The search covers 9 crystals that contain zinc. The goal is a Young's modulus of 30.4 GPa, within 3.0 GPa. Each candidate is calculated in turn with PET-MAD-S 1.6+D3(BJ) in UPET 0.3.1. The table below gives the mean nearest-neighbour distance of each candidate, taken from earlier calculations.

| candidate | structure | mean nearest-neighbour distance (Å) |
|---|---|---|
| Zn3CdS4 | P3m1 | 2.344 |
| MgZnF4 | I4_1md | 1.987 |
| Rb2MgZnF6 | P4/mmm | 2.192 |
| ZnCdAsBr | R3m | 2.486 |
| ZnHgBiI | P3m1 | 2.731 |
| ZnO | P4_2/mnm | 1.929 |
| Zn6Te5S | Cm | 2.527 |
| Zn7Se2S5 | I-4m2 | 2.344 |
| ZnSe | zinc blende | 2.439 |

In crystals that contain zinc, mean nearest-neighbour distance and Young's modulus mostly move in opposite directions, according to earlier results. So a larger mean nearest-neighbour distance points to a lower Young's modulus. This guides the choice.

Zn6Te5S goes first and gives 66.1 GPa. Since this exceeds the target, the search moves to a larger mean nearest-neighbour distance. ZnHgBiI has 2.731 Å and gives 31.4 GPa. ZnHgBiI meets the target with 31.4 GPa. That took two runs.